## Reaching a target band gap in ZnGeN2 (P3m1) by varying the biaxial strain in the (0001) plane

The question: at which biaxial strain in the (0001) plane does the band gap of ZnGeN2 (P3m1) reach 0.37 eV, within 0.01 eV? Calculations with HSE06 in VASP answer it. These calculations use structures that were relaxed with PBEsol. Only the settings 0, +0.75, +1.5 and +2.25 % are open to us.

We begin at 0 %. The result is 0.53 eV.

The search starts at the edge of the range of settings. That first value is already too high. So every remaining candidate lies on one side. Next comes +0.75 %. The result is 0.45 eV.

By a linear estimate, the target lies at about +1.50 %. The nearest setting available is +1.5 %, which yields 0.37 eV.

That result is close enough to the target of 0.37 eV. The search stops here.

The table lists every run described above, in the order in which it was made.

\begin{tabular}{lr}
\hline
strain (\%) & band gap (eV) \\
\hline
0 & 0.53 \\
0.75 & 0.45 \\
1.5 & 0.37 \\
\hline
\end{tabular}